## Pressure and the density of SiPbN2F2 (Cmmm)

For SiPbN2F2 (Cmmm), the question was at which pressure its density would equal 6.735 g/cm³, within 0.020 g/cm³. It was answered with CHGNet 0.3.0 calculations run in the chgnet package. The settings open to the runs were limited to 0, 2.5, 5 and 7.5 GPa.

The first calculation was done at 7.5 GPa and gave 7.136 g/cm³. At this point the result was too high. It is known that pressure raises the density, so the search moved to 2.5 GPa. This gave 6.870 g/cm³. From the last two runs, a linear estimate placed the target near 0.0 GPa. The closest setting that could be used was 0 GPa, where the value was 6.731 g/cm³. Since this lay within the tolerance, the search was complete.